We determine the share of V replaced by Mo at which the lattice parameter a of V3Sn (Pm-3n) reaches 4.966 Å within 0.001 Å, using BEEF-vdW calculations in VASP 6.6.1. The accessible settings are limited to 0, 4.17, 8.33 and 16.67 %.

A first calculation at 8.33 % returns 4.979 Å. The value exceeds the target. Since a single run gives no direction, we try 4.17 % next, obtaining 4.972 Å. A straight line through the last two runs reaches the target near 0.6 %. The nearest available setting, 0 %, gives 4.966 Å. Agreement with the target of 4.966 Å is within the tolerance, which concludes the search after three runs.